## Finding a crystal with a chosen volume per atom among crystals of space group P-43m

To find which of 10 crystals of space group P-43m has a volume per atom of 21.04 Å³ within 0.30 Å³, I calculated the volume per atom for one candidate at a time with TPSS in VASP.

Here are the candidates with their mean atomic mass, which is known beforehand.

| candidate | mean atomic mass (u) |
|---|---|
| AlB3P4 | 23 |
| AlB3As4 | 45 |
| Ga3BAs4 | 65 |
| TaCu3S4 | 62 |
| Si7Sn | 39 |
| SiSn3C4 | 54 |
| ZnCd3S4 | 66 |
| Cu3AsSe4 | 73 |
| AlB3Sb4 | 68 |
| AlB3N4 | 14 |

For crystals of space group P-43m, previous results suggest that the mean atomic mass and the volume per atom tend to rise together. So a candidate with a higher mean atomic mass is likely to have a larger volume per atom as well. The first candidate is SiSn3C4, and its volume per atom comes out at 14.67 Å³. The result is below the target, so I moved to a crystal with a higher mean atomic mass, namely Cu3AsSe4 (73 u). That gives 22.00 Å³. Drawing a straight line through the last two points, the target sits near a mean atomic mass of 71 u. The closest remaining crystal is AlB3Sb4, at 68 u, which gives 21.14 Å³. So this crystal is the one, found after three runs.